Calculations with PBE in Quantum ESPRESSO show at which biaxial strain in the (0001) plane the volume per atom of Si (R-3) comes to 17.96 Å³, within 0.05 Å³. The available settings are -2, -1, 0, +1 and +2 %. No others can be used.

At 0 %, the first run yields 18.21 Å³.

The value so far is too high. It is known that stretching a crystal usually gives it more volume. The next run therefore used -2 % and gave 17.71 Å³.

Drawing a straight line through the last two results gives about -1.0 %. The run at -1 %, the nearest setting, yields 17.95 Å³.

This matches the target within the tolerance, so the search ends after three runs.